Which strain along [11-20] under uniaxial stress gives InPO3 (R3m) the wanted minimum direct gap

I looked for the strain along [11-20] under uniaxial stress that brings the minimum direct gap of InPO3 (R3m) to 1.169 eV, within 0.007 eV, using rev-vdW-DF2 in Quantum ESPRESSO 7.5 and trying one setting after another. Bear in mind that the calculations can be set up at -1.5, -0.75, 0, +0.75 and +1.5 % and at no other settings.

I started at 0 % and got 1.108 eV. This was below the target, but with only one run I could not tell which direction to take, so I tried +0.75 % next and got 1.071 eV. A linear estimate from the last two runs gives roughly -1.24 %, and since -1.5 % is the nearest available setting, I ran that and obtained 1.174 eV. Since this lies within the tolerance, the search was complete after three runs.